# Searching crystals that contain magnesium for a target formation energy

Among 12 crystals that contain magnesium, the crystal with a formation energy of -0.6877 eV/atom, within 0.0800 eV/atom, was searched for by calculating candidates individually with PBEsol in GPAW.

Values of volume per atom for each candidate, taken from earlier calculations, are listed below.

```
candidate	volume per atom (Å³)
CaMg2ZnCd2O6 (Cm)	14.0
Mg2SeS (R3m)	24.3
MgTiO3 (cubic perovskite)	11.0
MgZnSe2 (Cm)	24.2
CaMg2Bi2 (P-3m1)	29.5
MgNbO3 (cubic perovskite)	12.3
Mg2Co3Pt3C2 (P-4m2)	12.5
Y2MgNiAu (Cmmm)	21.2
Mg2ZnCdSe4 (Cm)	25.6
MgSiO3 (Cm)	10.0
Mg5TeS4 (I4/m)	19.1
Mg3FeF8 (Cmmm)	11.3
```

For crystals that contain magnesium, previous calculations indicate that those with a larger volume per atom mostly also have a higher formation energy, and the next candidate was chosen on this basis.

The search started with CaMg2ZnCd2O6, yielding -1.9123 eV/atom. To raise the value, a candidate with a larger volume per atom was selected. MgZnSe2, with 24.2 Å³, gave -0.9252 eV/atom. Fitting a straight line to the last two results suggests a volume per atom of roughly 26.7 Å³. Mg2ZnCdSe4, at 25.6 Å³, is the closest of the candidates left and gave -0.9060 eV/atom. With the result below the target, the search moved to CaMg2Bi2, whose volume per atom is larger at 29.5 Å³, and obtained -0.5765 eV/atom. The search was therefore concluded without a match. The results, taken together with the guiding rule, place the volume per atom of the sought crystal between 25.6 Å³ and 29.5 Å³, whereas no remaining candidate lies in that interval. Of the crystals examined, CaMg2Bi2 came nearest, with -0.5765 eV/atom.